The aim was a mean nearest-neighbour distance of 2.2568 Å for CuAsS (Pnma), with a tolerance of 0.0007 Å, reached by varying the biaxial strain in the (010) plane. All runs were done in UPET 0.3.1 at the PET-OMAD-S level. Runs were available for -1, -0.5, 0, +0.5 and +1 %, and only for these.

The run at 0 % came first and yielded 2.2640 Å. The value so far was too high. Because stretching a crystal usually moves its atoms apart, the next run used -1 %, which gave 2.2568 Å. This lay close enough to 2.2568 Å, and the search was ended after two runs.